### Tuning the transverse strain of YScInN3 (Imm2) by strain along [001] under uniaxial stress

The task is to determine the strain along [001] under uniaxial stress that brings the transverse strain of YScInN3 (Imm2) to -0.186 %, allowing a deviation of 0.030 %. Each run is an MS2 calculation in VASP. Consider only -1.5, -0.75, +0.75 and +1.5 %, since runs at any other setting are not possible here.

A first calculation at -0.75 % gives 0.168 %. The value so far is too high. Since a crystal that is stretched in one direction usually shrinks across it, the next setting is +0.75 %. It gives -0.174 %. This meets the target of -0.186 % within the tolerance. The search ends after two runs.